### Adjustment of pressure to set the lattice parameter a of GeO2 (rutile)

At which pressure does the lattice parameter a of GeO2 (rutile) come to 4.4190 Å, within 0.0030 Å? Runs with PBEsol in GPAW 26.7.0 were made to find out. No runs were possible between or beyond the listed settings, which were 0, 2, 4 and 8 GPa.

A first run at 0 GPa gave 4.4351 Å.
So far the value had been too high. It is known that pressure usually shortens the lattice parameters. On that basis 2 GPa was chosen next, and it gave 4.4197 Å.
The value lay within the tolerance, which ended the search.